The aim here is to find the strain along [0001] under uniaxial stress at which Mg3GaInO6 (R3m) attains a band gap of 2.58 eV, to within 0.02 eV. The band gap is computed with r2SCAN in VASP. Before these calculations, the crystal structures had been relaxed with PBEsol. It should be kept in mind that the calculations were restricted to -4.5, -3, -1.5 and 0 %.

A first calculation at -1.5 % gives a value of 2.69 eV. Being above the target, this result calls for a second run to fix the direction. At 0 %, the value is 2.76 eV.

From a linear estimate based on the last two runs, the target should lie near -3.9 %. A run at the nearest available setting, -4.5 %, gives 2.44 eV. The last two runs, joined by a straight line, point to roughly -2.5 %. At -3 %, the closest setting available, the value is 2.58 eV. The value falls within the tolerance, and the search stops here, having used four runs.

The runs discussed so far are gathered below, arranged in the sequence in which they were performed.

```
strain (%)  band gap (eV)
-1.5                 2.69
0                    2.76
-4.5                 2.44
-3                   2.58
```